### A search over tantalum vacancies for a given defect formation energy

We want to find, among 10 tantalum vacancies, one with a defect formation energy of 2.824 eV, give or take 0.100 eV. I calculate the defect formation energy with PBEsol in GPAW 26.7.0 for one candidate after the other.

From earlier calculations, the outward shift of the neighbours of each candidate is already known. Here they are:

| candidate | crystal structure | defect | mean outward shift of neighbours (Å) |
|---|---|---|---|
| TaNbC2 | P-6m2 | Ta vacancy, cell of 35 atoms | 0.183 |
| ZrTaB4 | P6/mmm | Ta vacancy, cell of 23 atoms | -0.041 |
| Ti2Ta3C5 | C2/m | Ta vacancy (site 1 of 2), cell of 29 atoms | 0.055 |
| ZrTa2C3 | P2/m | Ta vacancy (site 3 of 3), cell of 23 atoms | 0.045 |
| Ta2W2Si5Ge3 | Pm | Ta vacancy (next to 3 Ge and 7 Si), cell of 23 atoms | -0.067 |
| ZrTa3C4 | Pm-3m | Ta vacancy, cell of 31 atoms | 0.065 |
| TaSi4C5 | P3m1 | Ta vacancy, cell of 39 atoms | 0.077 |
| ScTaC2 | R-3m | Ta vacancy, cell of 27 atoms | 0.105 |
| TaSi3C4 | P3m1 | Ta vacancy, cell of 31 atoms | 0.029 |
| TaSi2 | P6_222 | Ta vacancy, cell of 26 atoms | -0.073 |

For tantalum vacancies, earlier results suggest that the outward shift of the neighbours and the defect formation energy mostly rise together: a larger outward shift of the neighbours tends to mean a higher defect formation energy. I chose the candidates with this in mind.

I started with the Ta vacancy in ZrTa3C4, which gave 5.207 eV. Too high, so the search moved to a smaller outward shift of the neighbours. The next candidate, the Ta vacancy in ZrTaB4 with -0.041 Å, gave 2.875 eV. That matches the target of 2.824 eV within the tolerance, so this is the crystal I was looking for. It took two runs to find it.